**Finding the thickness of a film with (110) faces at which AlRh (CsCl type) reaches a target density of states near the Fermi level**

We want the thickness of a film with (110) faces at which AlRh (CsCl type) has a density of states near the Fermi level of 0.612 states/eV per atom, give or take 0.010 states/eV per atom. To find it we run PBE calculations with GPAW. We're limited here, because the only settings available for a run are 4.2, 6.4, 8.5 and 10.6 Å.

Our opening run at 10.6 Å yields 0.376 states/eV per atom.

An extreme setting was tried first, and its value is too low. The search therefore moves to the remaining side, starting with 6.4 Å, which yields 0.503 states/eV per atom.

Since the last step went the right way without reaching the target, 4.2 Å is next, and it gives 0.612 states/eV per atom.

This lands close enough to 0.612 states/eV per atom, so we are done after three runs.